Using MS2 in GPAW, we calculate the net spin moment per atom of one candidate at a time, looking among 11 crystals that contain iron for one that gives 1.030 μB within 0.050 μB. Before these calculations, the crystal structures had been relaxed with a different method, PBE. From earlier calculations, we already know the density of states near the Fermi level of each candidate. They are listed here.

| candidate | structure | DOS within 0.2 eV of the Fermi level (states/eV per atom) |
|---|---|---|
| AlFe3 | Fm-3m | 1.03 |
| FeCo | CsCl type | 0.47 |
| FePd | CsCl type | 1.00 |
| FeTe | NiAs type | 0.88 |
| SrCaZrFeO6 | F-43m | 0.36 |
| Fe3Ge | Fm-3m | 0.84 |
| ScFeGe | P-62m | 0.64 |
| AlFe2B2 | Cmmm | 0.20 |
| FeSe | NiAs type | 0.99 |
| MnFe | CsCl type | 0.86 |
| GaFe3 | Fm-3m | 1.04 |

Earlier results for crystals that contain iron show that those with a higher density of states near the Fermi level mostly have a larger net spin moment per atom. We can use this to guide our choice. First up is AlFe3, for which we obtain 1.685 μB. Too high. The next candidate should have a lower density of states near the Fermi level, so we take ScFeGe, at 0.64 states/eV per atom, and get 0.751 μB. A linear estimate from the last two results suggests a density of states near the Fermi level of about 0.76 states/eV per atom. Among the crystals still left, Fe3Ge is nearest, at 0.84 states/eV per atom. Its result is 1.544 μB. The search is now finished, and it has not found the crystal we were after. From the rule behind the search and the values computed so far, the density of states near the Fermi level should fall between 0.64 states/eV per atom and 0.84 states/eV per atom. Checking the remaining candidates shows that none of them is in this range. The nearest result came from ScFeGe, at 0.751 μB.